A search of crystals that contain zinc for a given density

Problem: find one of 11 crystals that contain zinc with a density of 4.002 g/cm³, allowing 0.200 g/cm³. Calculations use optB86b-vdW in VASP, one candidate at a time.

Each candidate's mean atomic mass, known in advance, is given below.

```
candidate   structure  mean atomic mass (u)
ZnSnS2            R3m                    62
ZnPbSe2          P3m1                   108
ZnPtSeO           R3m                    89
Zn2AlAgS4       I-42m                    49
ZnAl             Cmmm                    46
ZnSnSe2           R3m                    86
Mg2Zn3SeS4        R3m                    45
Zn2SnPb            Pm                   114
ZnCu        CsCl type                    64
ZnTe        rock salt                    96
ZnTe         wurtzite                    96
```

The choice is guided by a trend seen in earlier results for crystals that contain zinc: a higher mean atomic mass mostly comes with a higher density.

The first run concerns ZnPtSeO and gives 9.645 g/cm³. The result exceeds the target. We therefore choose Mg2Zn3SeS4, whose mean atomic mass is lower (45 u), and obtain 3.481 g/cm³. A linear estimate based on the last two runs points to a mean atomic mass of about 49 u. Zn2AlAgS4, at 49 u, is the nearest remaining choice and gives 3.998 g/cm³. The result meets the target of 4.002 g/cm³, so this is the crystal that was looked for.